### Finding the biaxial strain in the (001) plane for a target density in AlCu (P4/mmm)

We look for the biaxial strain in the (001) plane at which AlCu (P4/mmm) has a density of 5.735 g/cm³. A deviation of up to 0.004 g/cm³ is accepted. The calculations use PBEsol in VASP. We can run calculations at the following settings only: 0, +0.75, +1.5 and +2.25 %.

The search starts at +1.5 %. The result is 5.699 g/cm³. The current value is too low. From physics, stretching a crystal usually lowers its density. The search therefore moves to 0 %. This run gives 5.768 g/cm³. By a linear estimate, the target lies at about +0.72 %. We take the nearest available setting, +0.75 %. The result is 5.733 g/cm³. This value is close enough to 5.735 g/cm³. The search ends after three runs.

The table below lists all runs described above, in the order in which they were made.

| strain (%) | density (g/cm³) |
|---|---|
| 1.5 | 5.699 |
| 0 | 5.768 |
| 0.75 | 5.733 |